Finding the biaxial strain in the (0001) plane at which Al2O3 (R-3c) reaches a target band gap

For Al2O3 (R-3c), we look for the biaxial strain in the (0001) plane that brings the band gap to 9.020 eV, allowing a deviation of 0.070 eV, and we do so by running GLLB-SC calculations in GPAW. All crystal structures had first been relaxed with PBEsol, and the calculations were then carried out on those structures. The calculations, however, can be carried out only at -2, -1, 0, +1 and +2 %, so any answer has to come from among these settings.

The search opens with a run at +2 %, which gives 8.879 eV. A value that is too low at an end of the range tells us which way to go, since settings exist on one side only. The next step is +1 %, and this run gives 9.241 eV. Between the neighbouring settings +1 % and +2 % the result passes through the target of 9.020 eV, but neither of them lands within the tolerance. The best we can offer is +2 %, at 8.879 eV. A straight line through the two results suggests that the target corresponds to roughly +1.6 %.